**Finding a crystal with a chosen electron affinity among films that contain carbon**

This entry searches 8 films that contain carbon for an electron affinity of 2.30 eV. A deviation of 0.08 eV is accepted. Each candidate is calculated in turn with PBEsol in VASP.

Each candidate has a band gap from earlier calculations. These values are collected in the table.

| candidate | crystal structure | film | band gap (eV) |
|---|---|---|---|
| SiC(11-20) | wurtzite | 12.3 Å, H-capped | 2.497 |
| Rb4PdPtC4(11-20) | P-3m1 | 8.0 Å | 0.772 |
| LaCN2Cl(010) | P2_1/m | 4.0 Å | 3.677 |
| HfSi2C3(110) | Cmc2_1 | 14.9 Å | 0.272 |
| VGaC2(11-20) | R3m | 6.5 Å | 0.475 |
| TiSiGeC(11-20) | P3m1 | 7.3 Å | 0.355 |
| BaCO3(100) | C2/m | 10.1 Å | 3.861 |
| SnC(10-10) | wurtzite | 6.1 Å, H-capped | 2.288 |

For films that contain carbon, the band gap and the electron affinity tend to move in opposite directions. A larger band gap usually means a smaller electron affinity. The search uses this pattern.

For HfSi2C3(110), the first candidate, the electron affinity is 3.41 eV.

The target is lower. Hence SnC(10-10) is tried, whose band gap is larger at 2.288 eV. Its value is 2.32 eV.

The crystal matches the target within the tolerance. No further candidates are needed.